# Finding the strain along [001] under uniaxial stress that gives ZrTiN2 (P4/mmm) a chosen Fermi velocity

Calculations with WC in FLEUR determine the strain along [001] under uniaxial stress that brings the Fermi velocity of ZrTiN2 (P4/mmm) to 7.06 ×10⁵ m/s within 0.01 ×10⁵ m/s. Before these calculations, all structures were relaxed with PBE. Of all settings, only -0.5, 0, +0.5 and +1 % can be used for runs.

At 0 % the value is 7.11 ×10⁵ m/s.

The value is too high, and the direction is not yet known. A second run at +1 % gives 7.00 ×10⁵ m/s.

By a straight line through the last two runs, the target lies at about +0.45 %. Run at +0.5 %, the nearest available: 7.05 ×10⁵ m/s.

That matches 7.06 ×10⁵ m/s within tolerance, and the search stops here, after three runs.